We want to find the biaxial strain in the (001) plane at which the strain normal to the plane of Al2GaInO6 (Cm) comes to -0.9 %, to within 0.1 %, using LDA calculations in VASP. The calculations can be done at -1, -0.5, +0.5 and +1 % and at no other settings.

A first run at -0.5 % yields 0.5 %.

Our current value was too high. Physics helps here: a crystal that is stretched in a plane usually gets thinner across it. That fixes the side of the next setting, +0.5 %, and the run there gave -0.5 %.

Taking a straight line through the last two runs, we expect the target near +0.90 %. The run at +1 %, the nearest setting available, gives -0.9 %.

That meets the target of -0.9 % within the tolerance, which ends the search after three runs.